Identification of a crystal with a target volume per atom among crystals of three elements

The question to be answered is which of 12 crystals of three elements has a volume per atom of 41.826 Å³, within 0.800 Å³. The volume per atom is calculated for one candidate at a time with rev-vdW-DF2 in VASP 6.6.1. The following table gives the known mean atomic mass of every candidate.

\begin{tabular}{lrr}
\hline
candidate & structure & mean atomic mass (u) \\
\hline
Hf2NbTe6 & P-31m & 135.05 \\
B2TeC & P3m1 & 40.31 \\
MgPbSe2 & Cm & 97.36 \\
WMoN2 & P6\_3/mmc & 76.95 \\
GeSb2Te4 & Cm & 118.08 \\
In2TeSe & Cm & 109.05 \\
SnPbI4 & R-3m & 138.92 \\
InCu2Au & P4/mmm & 109.72 \\
TiZnNi2 & Heusler & 57.66 \\
In2SeS & R3m & 85.17 \\
CdMoCl6 & R-3m & 52.63 \\
Cd2PI & P3m1 & 95.67 \\
\hline
\end{tabular}

Earlier results for crystals of three elements show that those with a higher mean atomic mass mostly have a larger volume per atom. This is used to guide the choice of the next candidate.

A first calculation is made for MgPbSe2, giving 26.896 Å³.

As the result is too low, SnPbI4 is taken next, its mean atomic mass of 138.92 u being higher. The calculation gives 41.650 Å³.

The search is concluded here, as this crystal gives the required value.